# Locating the biaxial strain in the (010) plane at which Nb4AsP3 (C2) reaches a set density

The question for Nb4AsP3 (C2) is which biaxial strain in the (010) plane gives a density of 6.78 g/cm³ within 0.01 g/cm³. Runs with PET-MAD-S 1.6 in UPET settle it. Runs are possible only at 0, +0.75, +1.5 and +2.25 %, so the answer is limited to these settings.

We start at 0 % and obtain 6.84 g/cm³.

Setting +0.75 % is tried next and gives 6.78 g/cm³. The choice follows from the last result being too high, since stretching a crystal usually lowers its density.

This is within the tolerance, so the search stops here.